ThSeO (P4/nmm): search over thickness of a film with (100) faces for a target ionisation energy

The question was at which thickness of a film with (100) faces the ionisation energy of ThSeO (P4/nmm) came to 4.23 eV, within 0.09 eV. This was answered by PBEsol calculations in the unnamed plane-wave code. The runs were limited to 4, 6, 8 and 10 Å. No other settings were possible.

The first run, at 6 Å, gave 4.70 eV. Too high. With only one point the direction was not known, so a second run followed at 10 Å, giving 4.24 eV. The result lay within the tolerance, so the search stopped there.